Which of 9 crystals of three elements reaches an isotopically pure lattice thermal conductivity at 300 K of 17.00 W/(m K), within 1.00 W/(m K)? Candidates are calculated one after another with PBEsol in Quantum ESPRESSO.

Candidates and their mean atomic mass, known beforehand:

| candidate | structure | mean atomic mass (u) |
|---|---|---|
| Mg3ZnO4 | P-43m | 25.3 |
| Sc2AlN3 | P-3m1 | 26.5 |
| NaNbO2 | P6_3/mmc | 37.0 |
| Ca3BiN | Pm-3m | 68.6 |
| CdHgS2 | P3m1 | 94.3 |
| LiNbO2 | P6_3/mmc | 33.0 |
| BPO4 | I-4 | 17.6 |
| YAgO2 | P6_3/mmc | 57.2 |
| CaGeO3 | R-3c | 32.1 |

Earlier results for crystals of three elements show that those with a higher mean atomic mass mostly have a lower isotopically pure lattice thermal conductivity at 300 K. This guides the choice of the next candidate.

Candidate one, BPO4, yields 47.61 W/(m K).

The result is above target. Next is Ca3BiN, with a higher mean atomic mass of 68.6 u, giving 4.93 W/(m K).

From a straight line through the last two points, the target lies at a mean atomic mass of roughly 54.2 u. YAgO2, with 57.2 u, comes closest and gives 13.64 W/(m K).

The value is too low. NaNbO2, whose mean atomic mass is lower at 37.0 u, gives 30.77 W/(m K).

The results and the guiding rule place the required mean atomic mass between 37.0 u and 57.2 u, for a target of 17.00 W/(m K). No remaining candidate has a mean atomic mass in that range, so the search ends here. The nearest value obtained was 13.64 W/(m K), for YAgO2.